To find which of 9 point defects in crystals that contain aluminium comes within 0.030 eV of a maximum gap near the Fermi level of 3.147 eV, I ran PBEsol in GPAW for one candidate at a time. Earlier calculations already give the distance to the site's neighbours of every candidate. They are listed below.

| candidate | crystal structure | defect | mean distance to neighbours (Å) |
|---|---|---|---|
| Al5InAs6 | Cm | Sn-doped, cell of 24 atoms | 2.652 |
| AlIn3As2P2 | Cmm2 | S-doped, cell of 32 atoms | 2.582 |
| AlGa4As5 | I-4 | Be-doped, cell of 40 atoms | 2.272 |
| InAlSb2 | R3m | 25% Cd, −1% biaxial strain in the (0001) plane | 2.739 |
| AlInAs2 | P-4m2 | 12.5% Cd, +2.4% biaxial strain in the (001) plane | 2.614 |
| AlN | rock salt | S-doped, cell of 32 atoms | 2.236 |
| AlInAsP | R3m | Zn-doped, −1.5% biaxial strain in the (0001) plane, cell of 28 atoms | 2.391 |
| Al3Ga4As7 | R3m | Pb-doped, cell of 42 atoms | 2.731 |
| Al2In2AsP3 | Pm | Se-doped, cell of 32 atoms | 2.617 |

Among point defects in crystals that contain aluminium, a larger distance to the site's neighbours has mostly gone with a smaller maximum gap near the Fermi level in earlier results. That guided the choice here.

The first candidate is Zn-doped AlInAsP, with a maximum gap near the Fermi level of 0.768 eV.

Since the value is too low, the next choice is S-doped AlN, whose distance to the site's neighbours is smaller at 2.236 Å. The result is 3.156 eV.

This is the crystal I was looking for, so the search ends here.